Out of 13 crystals of space group Cmc2_1, which one has a mean nearest-neighbour distance of 2.498 Å within 0.030 Å? Candidates are calculated one at a time with PET-OMat-S in UPET 0.3.1 to answer this. The mean atomic mass is already known for every candidate and is listed below.

```
candidate	mean atomic mass (u)
Ga3P2N	48
Ga3As2N	62
Al3P2N	26
Ge2N2O	38
Al2O3	20
B3P2N	18
Al3As2P	44
Ga3AsP2	58
Ga2InAs3	80
Al2InN3	35
GaIn2P3	65
Ag2SnTe3	120
Sc2AlN3	26
```

In earlier results for crystals of space group Cmc2_1, those with a higher mean atomic mass have mostly had a larger mean nearest-neighbour distance as well, and this guides the choice here. The search begins with Ge2N2O, for which the mean nearest-neighbour distance is 1.804 Å. Being too low, this calls for a candidate with a mean atomic mass that is higher. Ga2InAs3, at 80 u, gives 2.517 Å. Since this meets the target value 2.498 Å, the search is finished.